We searched for the biaxial strain in the (010) plane that brought the mean nearest-neighbour distance of TiNiPt2Si4 (Pm) to 2.428 Å, to within 0.001 Å, using PBE calculations in VASP 6.6.1. Only a fixed set of settings was available for the simulations: 0, +0.8, +1.6 and +2.4 %.

At +0.8 %, the starting point, the result was 2.423 Å. With the current value too low, the search drew on a basic fact: stretching a crystal usually moves its atoms apart. Following it, the next run was made at +1.6 % and gave 2.428 Å. With that, the target of 2.428 Å was met, and the search stopped.